For CdCN2 (R-3m), the strain along [1-100] under uniaxial stress is varied until the volume per atom comes within 0.01 Å³ of 13.82 Å³. All runs use PET-OMat-S in UPET 0.3.1. Only -0.75, 0, +0.75 and +1.5 % can be used as settings.

First run: 13.68 Å³ at -0.75 %.

The value so far is too low. It is known that stretching a crystal usually gives it more volume. The next setting is therefore 0 %. It gives 13.73 Å³.

By a straight line through the last two results, the target lies at about +1.35 %. +1.5 % is the nearest setting that can be used. It gives 13.82 Å³.

The result meets the target within the tolerance. No further runs are needed.

The table below lists every run in chronological order.

| strain (%) | volume per atom (Å³) |
|---|---|
| -0.75 | 13.68 |
| 0 | 13.73 |
| 1.5 | 13.82 |